Which of 9 crystals of space group Cm has a band gap of 0.939 eV, within 0.060 eV, is examined here with r2SCAN+D3(BJ)-ATM in the unnamed code, the band gap being calculated for one candidate at a time. The calculations were carried out on structures that had already been relaxed with PBE+D3(BJ). Each candidate's mean atomic mass, already known, is given in the table below.

```
candidate,mean atomic mass (u)
Hf4PtSe2S8,88
In2SeS,85
Mo3Se2S4,64
MgSn3O4,56
Re3MoTe3Se2S3,108
Mo4TeSe4S3,77
As3PH16F4,14
Re2Mo2Te3Se2S3,100
Hf3Se5S,107
```

Among crystals of space group Cm, a higher mean atomic mass has been found in earlier results to go mostly with a smaller band gap, and the selection was guided accordingly.

1. The first crystal examined is Hf3Se5S, and its band gap is 0.684 eV.
2. To raise the result, a crystal with a lower mean atomic mass is selected: Re2Mo2Te3Se2S3 (100 u). Its calculation yields 0.000 eV.
3. The value for Re2Mo2Te3Se2S3 does not follow the rule of thumb and lies further from the target. Other factors besides the mean atomic mass must therefore play a role, and the search goes on. To raise the result, a crystal with a lower mean atomic mass is selected: In2SeS (85 u). Its calculation yields 0.895 eV.

This crystal meets the target within the tolerance and is thus the one being looked for.